**Which of the crystals of space group Cm reaches a given effective electron mass**

The question here is which of 8 crystals of space group Cm reaches an effective electron mass of 0.262 mₑ, within 0.020 mₑ. Candidates are calculated one after the other with PBEsol+D3, using SIESTA 5.4.2. Structural relaxation was done beforehand with PBE, and the values here were calculated on those structures. Previous calculations provide the band gap of each candidate. They are summarised in the table below.

| candidate | band gap (eV) |
|---|---|
| Al2B4P5N | 0.90 |
| Na2Bi2TeS3 | 1.10 |
| Al4In2As5P | 1.17 |
| Al2Ga2P3N | 0.92 |
| Al3Ga2Sb5 | 0.58 |
| SiGeSN2 | 2.80 |
| AlGa3O6 | 2.28 |
| Si2Ge2SN4O | 3.27 |

Within crystals of space group Cm, previous results show a link between the two properties: a larger band gap mostly means a larger effective electron mass. The next candidate is chosen with this in mind. The search starts with Si2Ge2SN4O, whose effective electron mass turns out to be 0.500 mₑ. That is above the target. The next candidate therefore has a smaller band gap: Al4In2As5P, at 1.17 eV, which gives 0.082 mₑ. Drawing a straight line through the last two points gives a band gap of roughly 2.07 eV for the target, and the nearest remaining candidate, AlGa3O6 (2.28 eV), yields 0.254 mₑ. This crystal meets the target of 0.262 mₑ, which ends the search.